## Finding the strain along [100] under uniaxial stress that gives NiCu3 (I4/mmm) the wanted Fermi velocity

This entry tracks the search for the strain along [100] under uniaxial stress that brings the Fermi velocity of NiCu3 (I4/mmm) to 5.485 ×10⁵ m/s, within 0.004 ×10⁵ m/s, using WC calculations in FLEUR MaX-R8.1. All geometries were relaxed with r2SCAN first, and the values here were calculated on those. The available runs cover -2, -1, 0, +1 and +2 %, and nothing in between or beyond.

The first run, at +2 %, gives 5.544 ×10⁵ m/s.

An extreme setting was tried first. The value there is too high. Only one direction is left open. Setting +1 % is run next. It yields 5.510 ×10⁵ m/s.

From the last two runs, a linear estimate gives roughly +0.3 %. The next run is at 0 %, the nearest available, and gives 5.483 ×10⁵ m/s.

That is within the tolerance, so the search stops here.